Using the unnamed code with r2SCAN, we search for the share of Cu replaced by V at which the distance to the site's neighbours of Al2Cu (I4/mcm) comes to 2.5716 Å within 0.0020 Å. We can run calculations at 0, 6.25, 12.5 and 25 %, and at no other settings.

The first run, at 12.5 %, gives 2.5662 Å. This is too low, and a single run does not show which way to go, so a second run follows at 25 %. It gives 2.5713 Å. This meets the tolerance, and the search ends here, having taken two runs in total.